This section traces a search for the biaxial strain in the (001) plane at which the volume per atom of Fe2PtRu (P4/mmm) equals 13.12 Å³, within 0.01 Å³, based on PET-OMat-S calculations performed in UPET. No settings other than -0.5, 0, +0.5 and +1 % were considered in the runs.

The first run, at 0 %, gives 13.17 Å³.
The current value is too high, and the physics offers a clear guide here: stretching a crystal usually gives it more volume. Following this, the search turns to -0.5 %, where the value is 13.11 Å³.
This meets the target of 13.12 Å³ within the tolerance, which concludes the search after two runs.